The task is to set the shear strain between [001] and [100] so that the band gap of ScAlGa2N4 (Pm) is 2.71 eV, give or take 0.01 eV. We use PBEsol calculations in VASP 6.6.1. The runs are limited to 0, +1.8, +3.6 and +5.4 %.

The first run is at 0 %. It gives 2.63 eV. The search started at one end of the range, and the result was too low. That leaves only the settings on one side. I chose +1.8 % for the next run. The result was 2.66 eV.

A linear estimate from the last two runs gives about +4.8 %. The closest setting we have is +5.4 %. The run there gives 2.71 eV. That is close enough to the target of 2.71 eV. The search stops here.